# Crystals of space group P3m1: screening for a target minimum direct gap

Target for this search: a minimum direct gap of 4.4 eV, within 0.1 eV, among 9 crystals of space group P3m1. The candidates are calculated one by one with GLLB-SC in GPAW. Prior to these calculations, all structures had been relaxed using PBEsol.

The candidates and their known values of the mean atomic mass are listed below.

| candidate | mean atomic mass (u) |
|---|---|
| MgCdHgTe3 | 120.0 |
| AlGaB2N4 | 21.8 |
| Zn3BeSeS3 | 47.5 |
| Mg2Cd4Te3S3 | 81.4 |
| MgZn5Se6 | 68.8 |
| MgZn5Te6 | 93.1 |
| MgZn5S6 | 45.3 |
| AlGa2P3 | 43.2 |
| Cd2Pb2SeS3 | 101.8 |

For crystals of space group P3m1, previous results indicate that the minimum direct gap is mostly smaller when the mean atomic mass is higher. This is used to order the candidates.

Starting with Mg2Cd4Te3S3, the result was 1.1 eV. The result falls short of the target. The next candidate is therefore AlGaB2N4, whose mean atomic mass is lower at 21.8 u. Its result was 4.4 eV. This identifies the crystal in question, and no further candidates were examined.